The question is which strain along [001] under uniaxial stress gives CuAg (P4/mmm) a transverse strain of 1.402 %, to within 0.100 %, and it is answered by r2SCAN calculations in GPAW. Calculations are available only at -3, -1.5, +1.5 and +3 %, so the answer has to be chosen from among these settings.

A first calculation at +1.5 % yields -0.587 %.
As the value we have is too low, we use the fact that a crystal that is stretched in one direction usually shrinks across it to decide where to go next. This points to -1.5 %, for which the calculation gives 0.644 %.
A straight line through the last two runs reaches the target at about -3.3 %. The nearest available setting is -3 %, which gives 1.377 %.
Since this lies within the tolerance of the target value, we stop here, having made three runs in total.

Taken together, the runs described so far are these, listed in the order in which they were performed:

<table>
<tr><th>strain (%)</th><th>transverse strain (%)</th></tr>
<tr><td>1.5</td><td>-0.587</td></tr>
<tr><td>-1.5</td><td>0.644</td></tr>
<tr><td>-3</td><td>1.377</td></tr>
</table>